Which of the 8 crystals of space group Pmmm has a Fermi velocity of 5.5 ×10⁵ m/s, to within 0.1 ×10⁵ m/s? The Fermi velocity is calculated for one candidate at a time with TPSS in VASP. The crystal structures were relaxed beforehand with r2SCAN. The table below gives the known mean atomic mass of every candidate.

```
candidate  mean atomic mass (u)
Ta2SiGe                     116
ZrMoSiGe                     72
Zr2SiGe                      71
AlCuAgPt                     98
Ti2SiGe                      49
ZrHfSiGe                     93
ZrTiSiGe                     60
W2SiGe                      117
```

In earlier results for crystals of space group Pmmm, crystals whose mean atomic mass is higher mostly have a Fermi velocity that is higher as well. This trend steers the search. We begin with Ta2SiGe, which gives 7.6 ×10⁵ m/s. Too high. The next choice is ZrMoSiGe, whose mean atomic mass of 72 u is lower, and it yields 5.5 ×10⁵ m/s. That matches the target within the tolerance, and the search stops.